# Setting the lattice parameter c of KNb2BiO6 (P4/mmm) through the pressure

The aim here is to find the pressure at which KNb2BiO6 (P4/mmm) has a lattice parameter c of 8.080 Å, within 0.007 Å, using PBE calculations in GPAW. Runs are possible at 0, 2.5, 5 and 10 GPa and at no other setting.

At 0 GPa, the initial run yields 8.158 Å. Because pressure usually shortens the lattice parameters and the current value is too high, the workflow selects 2.5 GPa as the next setting. It returns 8.119 Å.

Drawing a straight line through the two most recent points suggests about 5.0 GPa. The closest setting that can be used is 5 GPa, yielding 8.082 Å. This meets the target of 8.080 Å within the tolerance, which concludes the search.